At which pressure does the lattice parameter a of Li2CuBi (Heusler) reach 6.2631 Å, within 0.0200 Å? PBEsol calculations in GPAW answer this. Runs are possible at 0, 4, 8, 12 and 16 GPa, and at no other setting.

The first run, at 0 GPa, gives 6.4316 Å. We know that pressure usually shortens the lattice parameters. With the current value too high, this points to 8 GPa, which yields 6.1569 Å. The last two runs, joined by a straight line, reach the target near 4.9 GPa. The run at 4 GPa, the nearest setting, returns 6.2752 Å. This matches the target 6.2631 Å within the tolerance, so no further run is needed. The search uses three runs.